## Volume per atom of GaSbP6 (R3m) as a function of biaxial strain in the (0001) plane

The task is to determine the biaxial strain in the (0001) plane that brings the volume per atom of GaSbP6 (R3m) to 18.603 Å³, allowing a deviation of 0.020 Å³. Each run is a PET-OMAD-S calculation in UPET. Consider only -2, -1, 0, +1 and +2 %, since runs at any other setting are not possible here.

A first calculation at 0 % gives 18.842 Å³. The value so far is too high. Since stretching a crystal usually gives it more volume, the next setting is -1 %. It gives 18.728 Å³. A straight line through the last two runs reaches the target at about -2.1 %. The nearest available setting is -2 %, which gives 18.607 Å³. The value is accepted. In total, three runs were made.